### Finding the pressure at which SmO (rock salt) reaches a given volume per atom

The task is to determine at which pressure the volume per atom of SmO (rock salt) comes to 14.533 Å³ within 0.070 Å³. Each run is a PBE calculation in VASP. Only the settings 0, 3, 6 and 12 GPa are open to calculation, so the search proceeds over this list alone.

Our first run is made at 0 GPa, and it gives 15.963 Å³.

At this stage the value is too high. It is known that pressure lowers the volume per atom, and so the setting 6 GPa should bring the value closer to the target. The run gives 15.160 Å³.

A straight line through the last two runs reaches the target at about 10.7 GPa. The nearest available setting is 12 GPa, and it gives 14.541 Å³.

The result is within the tolerance of the target, so we stop here, having made three runs.